Here the search runs over 9 crystals of four elements: the aim is a bulk modulus of 92.0 GPa, within 6.0 GPa, and each candidate is calculated on its own with PBEsol in VASP.

The table that follows sets out the formation energy for each candidate, taken from earlier calculations.

| candidate | structure | formation energy (eV/atom) |
|---|---|---|
| La2ScAlO6 | P4/mmm | -3.43 |
| MgAlGaO4 | Imma | -2.66 |
| Mg2AlAgTe4 | I-42m | -0.55 |
| NaSr2AuO4 | P4/mmm | -1.89 |
| YScIn2N4 | P2/m | -0.89 |
| K4Mg4SbP3 | I4mm | -0.62 |
| Sc2AgAsSe2 | I-4m2 | -0.89 |
| Ba2AlSbO6 | Fm-3m | -2.61 |
| HfTiPb2O6 | R3m | -2.53 |

For crystals of four elements, past results indicate that the formation energy and the bulk modulus tend to move in opposite directions. A higher formation energy therefore points to a lower bulk modulus, which informs the next choice.

We start with Sc2AgAsSe2, which gives 56.0 GPa.

To bring the value up, the next choice has a lower formation energy: NaSr2AuO4, at -1.89 eV/atom, giving 92.1 GPa.

With that result, the search has found its crystal, after two runs.